The question is at which strain along [010] under uniaxial stress the mean nearest-neighbour distance of Ga3InAs3P (Pmm2) reaches 2.484 Å, within 0.002 Å. We answer it with PBE calculations in ABINIT 10.8.3. The settings we can actually compute are -3, -1.5, 0, +1.5 and +3 %, and no others.

The first run, at 0 %, gives 2.464 Å.

The current value is too low, and stretching a crystal usually moves its atoms apart. So the next run uses +3 %. The result is 2.484 Å. This is close enough to 2.484 Å, within the tolerance. The search ends after two runs.